At which strain along [0001] under uniaxial stress does the mean nearest-neighbour distance of GaAl3N4 (P3m1) reach 1.9036 Å, within 0.0006 Å? We answer this with PBEsol calculations in GPAW. The settings you can choose from are -0.8, 0, +0.8 and +1.6 %, and nothing in between can be run.

The calculation at 0 % comes out at 1.9084 Å.

We move to -0.8 %, since the value so far is too high and stretching a crystal usually moves its atoms apart. This run gives 1.9034 Å.

We are within the tolerance now, so the search stops here after two runs.